**Data for Li2S (antifluorite): density against pressure**

For Li2S (antifluorite), the pressure is to be found at which the density equals 1.775 g/cm³ to within 0.010 g/cm³. The question is answered by calculations with PBEsol, using VASP 6.6.1. No settings other than 0, 1.5, 3 and 6 GPa were considered in the calculations.

The first run, at 0 GPa, gives 1.688 g/cm³. The next run used 1.5 GPa, which gave 1.744 g/cm³. This setting was chosen on the side indicated by physics, since pressure raises the density and the preceding value was too low.

The target is estimated at about 2.3 GPa by a straight line through the two latest runs. The nearest setting that can be used is 3 GPa, and it gives 1.796 g/cm³. The closest result, 1.796 g/cm³, was obtained with 3 GPa, but it lies outside the tolerance, as does the result for the other neighbouring setting. Of the two settings, 1.5 GPa and 3 GPa, neither reaches 1.775 g/cm³, which lies between their results. Linear interpolation gives about 2.4 GPa.